At which biaxial strain in the (0001) plane does the volume per atom of Zr2AlN (P6_3/mmc) reach 16.59 Å³, within 0.03 Å³? We answer this with PBEsol calculations in VASP. Our setup supports runs at 0, +0.8, +1.6 and +2.4 % only.

Starting at 0 %, the calculation gives 16.10 Å³. The current result is too low, and stretching a crystal usually gives it more volume. The next run therefore uses +0.8 % and yields 16.26 Å³. From a linear estimate on the last two points, the target lies at about +2.45 %. The run at the nearest setting, +2.4 %, gives 16.60 Å³. The target of 16.59 Å³ is met within the tolerance, so no further run is needed.